We need the thickness of a film with (110) faces that brings the minimum direct gap of BaSe (rock salt) to 2.489 eV, within 0.050 eV. Runs are made with r2SCAN in VASP. All geometries come from a prior relaxation with PBE. The calculations cover 4.7, 9.4, 14.1 and 18.9 Å. No other settings are available.

At 18.9 Å, the first calculation gives 2.054 eV.

Run one was made at an extreme setting and came out too low. That leaves settings on one side only. 14.1 Å is next, with a result of 2.197 eV.

The last step went the right way but not far enough. Next is 9.4 Å, further on. It gives 2.496 eV.

This falls within the tolerance, and the search is done.